Crystals that contain aluminium: looking for a chosen minimum direct gap

I look for a minimum direct gap of 1.41 eV, within 0.10 eV, among 11 crystals that contain aluminium. The calculations are done with SCAN in GPAW, one crystal at a time. Before these calculations, the structures had been relaxed with another method, namely PBEsol. What I have to start with is the mean atomic mass of each candidate, listed below.

```
candidate    structure  mean atomic mass (u)
ScAl2InN4           Pm                  33.7
Al2GaIn2As5         C2                  72.8
Al2GaInO6           R3                  33.5
AlGa5N6             Cm                  38.3
AlIn2N3           P3m1                  49.8
AlGa2P3           P3m1                  43.2
Al2GaSbP2         P3m1                  51.2
AlBPN              R3m                  20.7
Al2HgS4            I-4                  54.7
AlGaB2N4            Cm                  21.8
Al2GaSbAs2        Imm2                  65.9
```

I rely on a pattern seen earlier for crystals that contain aluminium: those with a higher mean atomic mass mostly show a smaller minimum direct gap.

The first candidate is Al2GaInO6. It gives 3.77 eV. That is too high, so I turn to a crystal with a higher mean atomic mass: Al2GaSbAs2, at 65.9 u. It gives 1.34 eV. That is within the tolerance, so this is the crystal I was looking for.